## The strain along [010] under uniaxial stress needed for a given density of Ga4In4Se7S (Pm)

Calculations with r2SCAN+D3(BJ) in VASP 6.6.1 are used to find at which strain along [010] under uniaxial stress the density of Ga4In4Se7S (Pm) equals 5.114 g/cm³, within 0.006 g/cm³. Calculations are available only at -2.4, -1.2, 0, +1.2 and +2.4 %.

At +1.2 %, the first calculation gives 5.131 g/cm³.

So far the value is too high. It is known that stretching a crystal usually lowers its density, and this points to +2.4 % as the next setting. The calculation there gives 5.103 g/cm³.

Neither +1.2 % nor +2.4 % gives a result within the tolerance, even though they are neighbours and the target of 5.114 g/cm³ lies between their results. The closer one is +2.4 %, at 5.103 g/cm³. A straight-line estimate puts the target at about +1.9 %.